The question addressed is which of 11 crystals of space group P4/nmm has a density of 5.68 g/cm³, within 0.20 g/cm³. The density is calculated one candidate at a time with PBEsol in SIESTA. The table below lists the known mean atomic mass of each candidate.

\begin{tabular}{lr}
\hline
candidate & mean atomic mass (u) \\
\hline
CuAg & 85.71 \\
NbSiC & 44.33 \\
ScTiSi & 40.30 \\
LaAuSb2 & 144.85 \\
ScGaN2 & 35.67 \\
MgCuAs & 54.26 \\
SrClF & 47.36 \\
TiVSi & 42.30 \\
ZrCu & 77.39 \\
GaAu & 133.35 \\
BaAgSeF & 85.79 \\
\hline
\end{tabular}

Earlier results for crystals of space group P4/nmm show that those with a higher mean atomic mass mostly have a higher density. This trend is used to guide the choice of candidates.

A first calculation was made for CuAg, giving 10.11 g/cm³.

The last result lies above the target, which points to a crystal with a lower mean atomic mass. ScGaN2, at 35.67 u, produces 5.66 g/cm³.

This crystal is therefore taken to be the one sought, and the search is concluded after two runs.